For FeC5O5 (C2/c), I'm looking for the pressure that gives a band gap of 4.67 eV ± 0.01 eV, using HSE06+D3 in VASP. The settings we could run are 0, 2, 4 and 6 GPa. Nothing in between was computed.

Run 1 at 0 GPa comes out at 4.90 eV. The value from the first run is too high, and that run used the end setting of the range. So the only settings worth trying are on the opposite side. With 4 GPa the result is 4.71 eV. The last step went the right way but not far enough, so next is 6 GPa, further on. It gives 4.67 eV. That is within the tolerance, so the search stops here.